WSe2 (R3m): vary pressure until the volume per atom is 18.894 Å³ (tolerance 0.050 Å³). Calculated with PBE+D3(BJ) using GPAW 26.7.0. Runs are available only at 0, 1, 2 and 3 GPa.

Run 1, at 0 GPa: 19.815 Å³. Because pressure lowers the volume per atom, a value that is too high calls for a step toward 1 GPa. Run at 1 GPa: 19.448 Å³. Still short of the target. Further on at 2 GPa gives 19.142 Å³. A line through the last two results gives about 2.8 GPa. Nearest setting is 3 GPa, result 18.878 Å³. That meets the tolerance. No further runs needed.